## Matching a target volume per atom among crystals that contain magnesium

The aim is to find, among 12 crystals that contain magnesium, a crystal with a volume per atom of 20.15 Å³ within 0.70 Å³. Candidates are calculated one after another with PET-OMat-S in UPET 0.3.1. Already available for all candidates is the mean atomic mass, shown in the table.

| candidate | structure | mean atomic mass (u) |
|---|---|---|
| Mg3Zn5Cd2Te10 | Pm | 95.03 |
| SrMgCl4 | P4/mmm | 42.29 |
| Mg2Zn5Te6S | R3m | 83.80 |
| MgSiN2 | I-42d | 20.10 |
| MgSb | Pbca | 73.03 |
| Mg2NF | I4_1/amd | 20.40 |
| MgCdMo2O8 | P2 | 38.05 |
| MgCdSe2 | I-42d | 73.66 |
| Mg4CBr4 | I4/mmm | 47.65 |
| MgPb2Se2S | P3m1 | 104.78 |
| Mg2CdC3N6 | C2/m | 23.42 |
| Mg3As2 | Pn-3m | 44.55 |

The choice here is guided by earlier results for crystals that contain magnesium: a higher mean atomic mass mostly comes with a larger volume per atom. We start with Mg2NF, which gives 11.30 Å³. Since the value is too low, we turn to Mg4CBr4, with a higher mean atomic mass of 47.65 u. The result is 20.24 Å³. This crystal meets the target within the tolerance, which ends the search after two runs.